The aim is to find the biaxial strain in the (0001) plane at which Ti2AlCuO6 (R3) has a volume per atom of 9.19 Å³, to within 0.02 Å³. Calculations were carried out with rigid-ion Morse in LAMMPS 22 Jul 2025. Runs can be carried out at -2.25, -1.5, -0.75 and 0 % and at no other settings.

The first run, at -0.75 %, gives 9.39 Å³.

The result up to this point is too high. Given that stretching a crystal usually gives it more volume, the setting -1.5 % is taken next, and it gives 9.29 Å³.

A straight line through the last two runs reaches the target at about -2.25 %. The nearest available setting, -2.25 %, gives 9.19 Å³.

With 9.19 Å³ at -2.25 %, the target of 9.19 Å³ is met after three runs.